A crystal with a set maximum gap near the Fermi level among iron-doped crystals

Which of 16 iron-doped crystals has a maximum gap near the Fermi level of 1.417 eV, within 0.070 eV? The maximum gap near the Fermi level is calculated for one candidate at a time, with r2SCAN in VASP 6.6.1. The distance to the site's neighbours of each candidate is known from earlier calculations. The table below lists them.

| candidate | crystal structure | defect | mean distance to neighbours (Å) |
|---|---|---|---|
| Si3GeO8 | Immm | Fe-doped, cell of 36 atoms | 1.8570 |
| HfCoBi | half-Heusler | Fe-doped, cell of 24 atoms | 2.6801 |
| MgMnO2 | C2/m | Fe-doped, cell of 32 atoms | 2.1811 |
| LiO | P6_3/mmc | Fe-doped, cell of 72 atoms | 2.0331 |
| Al3InN4 | P-43m | Fe-doped, cell of 32 atoms | 1.9677 |
| CdS | zinc blende | Fe-doped, cell of 32 atoms | 2.3528 |
| AlN | zinc blende | Fe-doped, cell of 54 atoms | 1.9553 |
| GaAs | zinc blende | Fe-doped, cell of 32 atoms | 2.4271 |
| Si5SnC6 | P31m | Fe-doped, cell of 36 atoms | 2.0104 |
| Zr2HfTiO8 | I-4 | Fe-doped, cell of 48 atoms | 1.7750 |
| VSe | Cmcm | Fe-doped, cell of 32 atoms | 2.6383 |
| Ba2HfTiO6 | Fm-3m | Fe-doped, cell of 40 atoms | 2.0162 |
| CdTe | zinc blende | Fe-doped, cell of 32 atoms | 2.6573 |
| Ba2SrTi3O9 | Amm2 | Fe-doped, cell of 30 atoms | 1.9833 |
| Zn2SeS | P3m1 | Fe-doped, cell of 32 atoms | 2.3844 |
| Al3As2P | P3m1 | Fe-doped, cell of 24 atoms | 2.4084 |

Among iron-doped crystals, a larger distance to the site's neighbours mostly goes with a smaller maximum gap near the Fermi level. This is known from earlier results. The search uses it to pick candidates.

The search starts with Fe-doped Al3As2P, which gives 0.317 eV.

The result is below the target. Fe-doped Zr2HfTiO8 has a smaller distance to the site's neighbours (1.7750 Å) and is tried next. It gives 1.407 eV.

The target was 1.417 eV. This crystal meets it. No further candidates are needed.